**Finding the share of Ti replaced by Ge that gives TiO2 (P6_222) its target density**

This memo tracks a search: for TiO2 (P6_222), what share of Ti replaced by Ge brings the density to 2.209 g/cm³ within 0.060 g/cm³? Each run uses PBEsol in GPAW 26.7.0. The settings available for runs are 0, 33.3, 66.7 and 100 %, and only those.

The first run, at 100 %, gives 3.463 g/cm³. Run one was already at the end of the range, and the value was too high. That leaves one direction to go, so the next run used 33.3 %. Result: 2.573 g/cm³.

A linear estimate from the last two points puts the target near 6 %, so we run the closest setting, 0 %, and get 2.240 g/cm³. Close enough to the target of 2.209 g/cm³, so we are done after three runs.